A Drude plasma energy of 4.67 eV, within 0.20 eV, is sought among 11 crystals that contain indium. Candidates are calculated one after another with PBE in VASP.

Earlier calculations give the volume per atom of each candidate. The table below lists them.

```
candidate     structure  volume per atom (Å³)
CaInAu2         Heusler                22.018
ZrIn2N3            Immm                13.526
In2Pt      antifluorite                22.647
Li2InPb         Heusler                21.208
In3Ag             P-6m2                24.570
InTe          rock salt                31.061
Ta3In             Fm-3m                18.913
Mn3InC            Pm-3m                12.257
InMo3             Fm-3m                16.949
In3Sn            I4/mmm                27.714
InAg2Au            P3m1                19.444
```

For crystals that contain indium, earlier results link a larger volume per atom with a higher Drude plasma energy in most cases. The choice of the next candidate followed this rule. The first calculation, for In3Sn, gives 8.84 eV. This exceeds the target. InMo3 is chosen next, since its volume per atom of 16.949 Å³ is smaller. The result is 4.56 eV. This crystal is therefore the one sought.